A crystal with a target effective hole mass from a set of crystals that contain magnesium

One candidate at a time, GLLB-SC calculations in GPAW give the effective hole mass of 12 crystals that contain magnesium, until one reaches 2.761 mₑ within 0.100 mₑ. Before the calculations, each structure was relaxed with PBEsol. Each candidate's minimum direct gap, as obtained in earlier calculations, is given in the table.

| candidate | structure | minimum direct gap (eV) |
|---|---|---|
| MgZn2SeS2 | P3m1 | 3.253 |
| MgCdTe2 | P3m1 | 2.409 |
| Mg2Cd4Te5Se | Pmm2 | 2.139 |
| MgSiO3 | R-3 | 9.885 |
| BaMg2Sb2 | P-3m1 | 2.576 |
| Mg3HgSeS3 | P3m1 | 2.551 |
| MgSiAs2 | Pna2_1 | 2.703 |
| MgTi2GeO6 | R3 | 2.977 |
| MgCdTe2 | R3m | 2.406 |
| Mg3CdO4 | Cm | 3.579 |
| CaMg2Bi2 | P-3m1 | 1.435 |
| MgZn3O4 | P3m1 | 2.998 |

In crystals that contain magnesium, earlier results link a larger minimum direct gap mostly to a larger effective hole mass. This trend guides which candidate comes next.

First, CaMg2Bi2 is calculated: 0.165 mₑ. To raise the result, Mg3CdO4 is chosen for its larger minimum direct gap of 3.579 eV. It gives 2.824 mₑ. This lies within tolerance, so this crystal is the one sought.